The search concerns LaYMgO4 (I4mm) and asks which pressure brings its lattice parameter a to 3.7692 Å, within 0.0020 Å. The answer is obtained from LDA calculations in CP2K. Calculations are available only at 0, 2, 4 and 6 GPa.

Starting at 0 GPa, the calculation gives 3.7868 Å.

Pressure usually shortens the lattice parameters, as is known. As the value so far is too high, the search continues with 4 GPa, which produces 3.7548 Å.

On a linear estimate from the last two points, the target would be met at about 2.2 GPa. A run at 2 GPa, the nearest setting available, gives 3.7705 Å.

This lies within the tolerance, and no further runs are required.